Which of these 14 crystals of space group Cmmm has a formation energy of -3.2712 eV/atom, give or take 0.1000 eV/atom? We go through them one by one, computing the formation energy with SevenNet-l3i5 in SevenNet. The table below gives the mean atomic mass, which we already have for each candidate.

```
candidate     mean atomic mass (u)
CaCdF4                        38.1
CaZnF4                        30.2
Sc4Al2GaInN8                  33.1
MgZnTe2                       86.2
CoAg                          83.4
LuNbO4                        55.3
Ta2S5                         74.6
ZnCdO2                        52.4
CaHgF4                        52.8
Ca2OF2                        26.8
MgCuF4                        27.3
PtMoSe4                      101.2
Cu5AgPt2                     102.0
ZrHf3O8                       62.9
```

Among earlier results for crystals of space group Cmmm, those with a higher mean atomic mass mostly have a higher formation energy, so that is what guides the choice here.

The first candidate is Sc4Al2GaInN8, with a formation energy of -1.1672 eV/atom. The result is too high, so a crystal with a lower mean atomic mass comes next: Ca2OF2, with a mean atomic mass of 26.8 u. It gives -3.2786 eV/atom. That matches the target of -3.2712 eV/atom, so this is the crystal the search was after.